This search targets a maximum zone-centre phonon frequency without LO shift of 401.6 cm⁻¹, within 1.0 cm⁻¹, for VS2 (single layer). The variable is the biaxial strain in its plane, and PBE calculations in GPAW supply each value. Only the settings 0, +1, +2 and +3 % enter the calculations, so the answer must come from among them.

The first run, at 0 %, gives 426.5 cm⁻¹.

With the first run at the edge of the range and its value too high, every remaining candidate lies on one side. The search turns to +1 % and obtains 418.4 cm⁻¹.

A linear estimate places the target at about +3.1 %. Taking the nearest available setting, +3 %, we obtain 401.6 cm⁻¹.

The value now falls within the tolerance, which ends the search after three runs.